The biaxial strain in the (001) plane that gives Co5Si3Ge2 (C2/m) a chosen in-plane stress

For Co5Si3Ge2 (C2/m), the in-plane stress depends on biaxial strain in the (001) plane. The aim is a value of -1.23 GPa, within 0.30 GPa. The calculations are done with PBEsol in the unnamed plane-wave code. The settings at which a calculation may be performed are restricted to -1.5, -0.75, +0.75 and +1.5 %.

The search begins at -1.5 %. There the value is -2.21 GPa. So far the result was too low. It is known that more stretching needs more tensile stress. That pointed to -0.75 % as the next setting. The run gave -1.18 GPa. This result is within the tolerance. In total the search used two runs.